Finding a crystal with a target minimum direct gap among crystals that contain silicon

The task is to find, among 10 crystals that contain silicon, a crystal with a minimum direct gap of 0.65 eV within 0.10 eV. We calculate one candidate after another with r2SCAN, using GPAW. The following table shows the volume per atom of the candidates, which earlier calculations provide.

| candidate | volume per atom (Å³) |
|---|---|
| ZrSi2O6 (C2) | 15.3 |
| Si2Ge (Imm2) | 21.0 |
| Ge2SiN4 (Pm) | 11.7 |
| Si3Sn (P-4m2) | 23.4 |
| ZnAu2SiS4 (I-4) | 20.5 |
| TiSiC2 (Pmc2_1) | 11.5 |
| LiAlSi (half-Heusler) | 17.3 |
| SiGe2SnO8 (P-1) | 9.6 |
| SiGe2SnO8 (C2/m) | 9.6 |
| Ca6SiSnO2 (P4/mmm) | 21.7 |

The choice follows a trend from earlier results. In crystals that contain silicon, the minimum direct gap is mostly smaller when the volume per atom is larger. Our first calculation treats SiGe2SnO8 (C2/m) and gives a minimum direct gap of 2.67 eV. This is above the target, so we pick a crystal with a larger volume per atom next: ZrSi2O6, with a volume per atom of 15.3 Å³. It gives 6.16 eV. Instead of approaching the target, the result for ZrSi2O6 moves away from it. So the volume per atom is only part of the picture, and we carry on. To bring the result down, we look for a crystal with a larger volume per atom. Si3Sn, at 23.4 Å³, gives 0.70 eV. This matches 0.65 eV within the tolerance, so the search ends here after three runs.